## Picking a crystal by its bulk modulus from among crystals of space group P3m1 that contain sulfur

Which of 15 crystals of space group P3m1 that contain sulfur has a bulk modulus of 48.1 GPa, within 1.0 GPa? I calculated the bulk modulus with PBEsol in Quantum ESPRESSO, one candidate at a time.

Earlier calculations already give the formation energy of each candidate, and I have collected them in the table below.

\begin{tabular}{lr}
\hline
candidate & formation energy (eV/atom) \\
\hline
MgZn3TeS3 & -0.809 \\
Cd3HgSeS3 & -0.492 \\
Be2HgS3 & -0.674 \\
Zn6Te3Se2S & -0.502 \\
CdHgS2 & -0.401 \\
Cd3Te2S & -0.411 \\
Cd6Te3Se2S & -0.443 \\
CdHgSeS & -0.369 \\
Hg6Te3Se2S & -0.124 \\
CdHgTeS & -0.253 \\
MgZnCdS3 & -0.935 \\
Zn2HgS3 & -0.577 \\
MgCdHgS3 & -0.738 \\
MgCdSeS & -0.936 \\
Cd4TeSe2S & -0.503 \\
\hline
\end{tabular}

For crystals of space group P3m1 that contain sulfur, earlier results show a clear tendency: a higher formation energy mostly comes with a lower bulk modulus. I let this guide the choice.

I started with Cd3HgSeS3, which gives 58.1 GPa.

The result is above the target, so I picked CdHgTeS, whose formation energy is higher at −0.253 eV/atom. It gives 48.1 GPa.

This is the crystal I was looking for, and the search ends after two runs.